Which of 9 films with (110) faces that contain tin has an electron affinity of 3.4 eV, within 0.1 eV? We calculated the electron affinity with LDA in CP2K 2026.2, one candidate at a time.

Earlier calculations provide the band gap for all candidates, as summarised below.

| candidate | crystal structure | film | band gap (eV) |
|---|---|---|---|
| SnSe(110) | rock salt | 8.4 Å | 0.56 |
| Mg2ZnSnO4(110) | – | 8 Å, Sn at the surface | 1.84 |
| TiSnS4(110) | Imma | 10.0 Å | 0.76 |
| GeSn(110) | zinc blende | 10.8 Å, H-capped | 0.65 |
| Ti3Sn3Se2S10(110) | – | 8 Å, Se at the surface | 0.51 |
| SiGe2Sn(110) | I-42d | 8.4 Å, H-capped | 1.18 |
| ZrNiSn(110) | half-Heusler | 4.3 Å | 0.26 |
| Sn(110) | diamond | 4.7 Å, H-capped | 1.53 |
| PbSnS2(110) | P4/mmm | 11.8 Å | 0.92 |

Earlier results for films with (110) faces that contain tin show that those with a larger band gap mostly have a smaller electron affinity. This trend was used to guide the choice among the candidates. The first candidate, ZrNiSn(110), gives an electron affinity of 4.1 eV. The value lies above the target. The next candidate, GeSn(110), has a larger band gap of 0.65 eV and gives 3.6 eV. Linear estimation from the two most recent results points to a band gap of about 0.81 eV. Among the remaining crystals, TiSnS4(110), with 0.76 eV, is closest and gave 5.5 eV. The value for TiSnS4(110) departs further from the target, against the expected trend, so the band gap evidently does not determine the outcome alone. With the value above the target, the search moved to Sn(110), a crystal with a larger band gap (1.53 eV), which gives 3.4 eV. The result lies within the tolerance, and this crystal is therefore the one sought.